Using PBE in GPAW, I vary the strain along [110] under uniaxial stress until the band gap of PbS (rock salt) is 0.34 eV to within 0.01 eV. I can only run the calculations at 0, +1.5, +3 and +4.5 %.

Starting at 0 %, I get 0.43 eV. My starting point was already at the end of the range, and the result there was too high. That leaves only one direction to go, so the next run was +1.5 %, which gave 0.35 eV. This is within tolerance, so the search ends after two runs.